Calculations with PBEsol in GPAW 26.7.0 are used to find a suitable biaxial strain in the (0001) plane for SiC (wurtzite). The target is a density of 3.11 g/cm³. The tolerance is 0.01 g/cm³. The available settings are limited to -0.8, 0, +0.8 and +1.6 %.

A first calculation is made at 0 %. It returns 3.20 g/cm³.

The value so far is too high. Since stretching a crystal usually lowers its density, the next setting is taken from the side this points to. That setting is +1.6 %. It gives 3.11 g/cm³.

This meets the tolerance. The workflow ends the search.